Search across crystals of space group P3m1 for a given bulk modulus

Among 9 crystals of space group P3m1, we look for one whose bulk modulus lies within 5 GPa of 54 GPa. The calculations use UPET at the PET-OMat-S level, one candidate at a time. Earlier calculations give the following values of volume per atom for the candidates.

```json
[
  {"candidate": "Si3GeSn2", "volume per atom (Å³)": 25.92},
  {"candidate": "Al6AsP5", "volume per atom (Å³)": 21.30},
  {"candidate": "Al4Ga2SbAs5", "volume per atom (Å³)": 24.70},
  {"candidate": "Si5SnC6", "volume per atom (Å³)": 11.41},
  {"candidate": "Ta3VC2", "volume per atom (Å³)": 13.23},
  {"candidate": "Si4GeSn", "volume per atom (Å³)": 23.26},
  {"candidate": "Al2GaSb3", "volume per atom (Å³)": 30.16},
  {"candidate": "AlGa4B3As4N4", "volume per atom (Å³)": 14.13},
  {"candidate": "HgCdTe2", "volume per atom (Å³)": 36.69}
]
```

The search draws on a trend seen in earlier results for crystals of space group P3m1, where a larger volume per atom mostly comes with a lower bulk modulus.

For the first candidate, Si4GeSn, the result is 69 GPa.

The result lies above the target. We therefore move to a larger volume per atom and try Al4Ga2SbAs5 (24.70 Å³), which gives 60 GPa.

Too high. The next choice is Si3GeSn2, whose volume per atom of 25.92 Å³ is larger, and it yields 54 GPa.

With this result inside the tolerance, the crystal sought has been found.